We seek the strain along [0001] under uniaxial stress at which ZnIn2SnO6 (R3) has a density of 7.108 g/cm³, to within 0.009 g/cm³. The answer comes from r2SCAN calculations run in the unnamed code. Runs can be carried out at -2.4, -1.2, 0, +1.2 and +2.4 %, and at no other setting.

The first setting tried is 0 %. It gives 7.023 g/cm³. The value so far is too low. It is known that stretching a crystal usually lowers its density. The next run therefore uses -2.4 %, which gives 7.113 g/cm³. With this value the target is reached within the tolerance. The search is complete. Interpolation between the calculated points gives about -2.27 % for a value of exactly 7.108 g/cm³.